Which of 9 crystals of space group Cmmm has a maximum zone-centre phonon frequency without LO shift of 1004 cm⁻¹, within 20 cm⁻¹? I calculated the maximum zone-centre phonon frequency without LO shift with PET-OMAD-S in UPET 0.3.1, one candidate at a time. The table below lists the mean nearest-neighbour distance of each candidate, taken from earlier calculations.

| candidate | mean nearest-neighbour distance (Å) |
|---|---|
| TaNbW2Se8 | 2.492 |
| VGaO4 | 1.873 |
| WMo3 | 2.712 |
| Sc7GaN8 | 2.208 |
| Zr3VC4 | 2.227 |
| Sc7BN8 | 2.132 |
| Sc7AlN8 | 2.184 |
| CrWO6 | 1.818 |
| Hf4C3O | 2.266 |

For crystals of space group Cmmm, earlier results indicate that a larger mean nearest-neighbour distance mostly goes with a smaller value of maximum zone-centre phonon frequency without LO shift, and I chose the candidates with this in mind.

1. For the first candidate, Sc7GaN8, the maximum zone-centre phonon frequency without LO shift is 654 cm⁻¹.
2. Since the result is too low, the next candidate has a smaller mean nearest-neighbour distance. I chose VGaO4 (1.873 Å), which gives 791 cm⁻¹.
3. That is too low, so I turned next to a crystal with a smaller mean nearest-neighbour distance: CrWO6, whose mean nearest-neighbour distance is 1.818 Å. It gives 993 cm⁻¹.

This is the crystal sought, with a value that matches 1004 cm⁻¹ within the tolerance.